Which of 16 crystals that contain platinum has a Fermi velocity of 10.55 ×10⁵ m/s, within 0.20 ×10⁵ m/s? We calculate the Fermi velocity one candidate at a time with PBEsol in VASP.

Earlier calculations give the volume per atom of each candidate, listed below.

```
candidate,structure,volume per atom (Å³)
Cd2Pt,antifluorite,21.247
PdPtSiGe,P4mm,14.887
PtRe,Pmma,14.603
PtRh,P4/nmm,14.260
AuPt3,Cu3Au type,15.469
Ga2FePt,P4/mmm,13.004
PdPt2,I4/mmm,14.823
Pt2Rh,I4/mmm,14.509
CoNiPtRu,P4mm,12.280
Al2PtRh,C2/m,14.243
Ag2Pt,CdI2 type,15.839
FeNiPt,Imm2,12.410
TaPtSi2,P4/mmm,14.386
Al2CuPt,P4mm,14.227
AlNiPt,I4mm,12.798
PtSiGe,I-4m2,16.703
```

For crystals that contain platinum, earlier results suggest a simple guide: a larger volume per atom usually comes with a higher Fermi velocity.

1. The search begins with PtRh, which gives 3.48 ×10⁵ m/s.
2. We need to go up, so we try a larger volume per atom: Cd2Pt at 21.247 Å³, which gives 10.52 ×10⁵ m/s.

That matches the target of 10.55 ×10⁵ m/s, so this is the crystal we were looking for, found after two runs.